The effective electron mass is calculated with AM05 in SIESTA for one candidate at a time, until one of 8 crystals that contain lead gives 0.60 mₑ within 0.01 mₑ. The calculations were based on structures previously relaxed with PBEsol. The table below lists the band gap of every candidate, as obtained in earlier calculations.

| candidate | band gap (eV) |
|---|---|
| SrTi2PbO6 (I-42m) | 1.9 |
| ZrHfSn2Pb4O12 (Amm2) | 2.2 |
| ZrTiPb2O6 (R3m) | 2.6 |
| TiSn2Pb3O9 (Pm) | 1.5 |
| SrSn2PbO6 (I-42m) | 1.4 |
| SrZr2PbO6 (I-42m) | 3.4 |
| BaZr2PbO6 (Amm2) | 3.3 |
| Ba2ZrPbO6 (P4/mmm) | 0.4 |

In choosing among the candidates, use is made of the observation that, for crystals that contain lead, a larger band gap mostly goes with a larger effective electron mass.

The search starts with SrSn2PbO6, for which 0.43 mₑ is obtained. Too low. A larger band gap is chosen next, that of SrTi2PbO6 (1.9 eV), which yields 0.60 mₑ. With two runs made in total, this crystal is identified as the one sought.